Screening crystals of three elements for a target value of the density

From 11 crystals of three elements, a crystal is to be identified whose density is 4.27 g/cm³, within 0.10 g/cm³. The density is obtained one candidate at a time from RPBE calculations in VASP 6.6.1.

For each candidate, the already known mean atomic mass is listed below.

```
candidate,structure,mean atomic mass (u)
SrAuSi3,I4mm,73.8
Ti3AlN,Pm-3m,36.9
Cu3SbS4,I-42m,55.1
SrVO3,cubic perovskite,37.3
ZrReF,P-6m2,98.8
BaTiO3,P4mm,46.6
SrCu2As2,I4/mmm,72.9
ZrSiS,P4/nmm,50.5
KTaO3,cubic perovskite,53.6
PbTiO3,cubic perovskite,60.6
SrMn2P2,P-3m1,51.9
```

Earlier results for crystals of three elements show that those with a higher mean atomic mass mostly have a higher density. This guides the choice of candidates.

The first crystal calculated is PbTiO3, with a result of 7.86 g/cm³.

Since the value is too high, a candidate with a lower mean atomic mass is chosen, namely Ti3AlN (36.9 u). The calculation gives 4.27 g/cm³.

As this agrees with the target value of 4.27 g/cm³ within the tolerance, this crystal is the one sought.